The question here is at which share of Sn replaced by Ge the mean nearest-neighbour distance of MgSn5O6 (single layer) reaches 2.085 Å, within 0.003 Å. We answer it with MACE-MPA-0 calculations in MACE. Runs can only be done at the following settings: 0, 20, 60, 80 and 100 %.

We start at 60 % and get 2.075 Å. That falls short of the target. To see which way to go we need a second run, at 0 %, and it gives 2.138 Å. We now know the target is somewhere between 0 % and 60 %. A run at 20 % gives 2.083 Å. This is close enough to 2.085 Å: 20 % gives 2.083 Å. That makes three runs altogether.